## Dependence of the band gap of Si (diamond) on the pressure

At what pressure does the band gap of Si (diamond) come to 0.53 eV, within 0.01 eV? To find out, calculations were run with PBE in Elk. Before these calculations, the structures had been relaxed with PBEsol. Calculations are available only at the settings 0, 1.5, 3, 4.5 and 6 GPa.

A first calculation at 6 GPa gives a value of 0.48 eV.

The result of the first run, made at an end of the range, is too low. Only settings on one side are left, and 3 GPa comes next, giving 0.53 eV. Since this value is within the tolerance of the target value, no further runs are needed.